Among 15 films that contain thallium, we look for one whose electron affinity is 3.09 eV, give or take 0.10 eV, using PBE in Quantum ESPRESSO 7.5 to calculate one candidate after another. Earlier calculations give the band gap of each candidate, as listed below.

| candidate | crystal structure | film | band gap (eV) |
|---|---|---|---|
| VTlC2(11-20) | R3m | 7.0 Å | 0.24 |
| GaTlTeSe(100) | P4/mbm | 12.7 Å | 0.68 |
| TlMo3Te3(0001) | P6_3/m | 9.2 Å | 0.19 |
| TlAgTe(010) | Pnma | 4.9 Å | 0.54 |
| CsTlICl(110) | P4mm | 7.0 Å | 3.34 |
| Tl3ICl2(11-20) | P-6m2 | 9.2 Å | 2.60 |
| TlCl(001) | rock salt | 6.5 Å | 3.42 |
| TlBiSeS(100) | C2/m | 7.5 Å | 0.94 |
| ScTlS2(11-20) | P6_3/mmc | 7.6 Å | 1.85 |
| V2Tl4O7(10-10) | P-3m1 | 10.5 Å | 2.78 |
| TaTlS3(010) | Pnma | 3.5 Å | 1.26 |
| TlI(110) | rock salt | 10.1 Å | 2.65 |
| AlGaTlP3(010) | Imm2 | 8.0 Å | 1.13 |
| CsTlI2(10-10) | P-3m1 | 13.5 Å | 2.91 |
| Cs2TlFeF6(110) | Fm-3m | 6.6 Å | 1.67 |

A pattern from earlier results for films that contain thallium helps here: those whose band gap is larger mostly have an electron affinity that is smaller.

For TlBiSeS(100), the first candidate, the result is 3.44 eV.

That is too high, so the next candidate should have a larger band gap: TaTlS3(010), at 1.26 eV. It gives 5.10 eV.

Here the rule of thumb fails: TaTlS3(010) takes the result away from the target. Clearly the band gap is not the whole story, and the search goes on. Since the result is too high, the search turns to TlCl(001), whose band gap is larger at 3.42 eV. Its result is 2.22 eV.

A straight-line estimate from the last two runs calls for a band gap of around 2.77 eV. Next comes V2Tl4O7(10-10), the nearest remaining candidate at 2.78 eV, which gives 3.00 eV.

This time the value, 3.00 eV for V2Tl4O7(10-10), lies within tolerance, so the search stops after four runs.